# Adjustment of biaxial strain in the (001) plane to set the in-plane stress of CdTe (zinc blende)

Problem: find the biaxial strain in the (001) plane at which the in-plane stress of CdTe (zinc blende) reaches -0.880 GPa within 0.080 GPa. The in-plane stress is calculated with PBEsol in VASP 6.6.1. The set of permitted settings is restricted to -2, -1, +1 and +2 %.

The first run, at -1 %, gives -0.409 GPa. It is known that more stretching needs more tensile stress. With the present value too high, the next run uses -2 % and gives -0.852 GPa. The result lies within the tolerance, so the search ends here.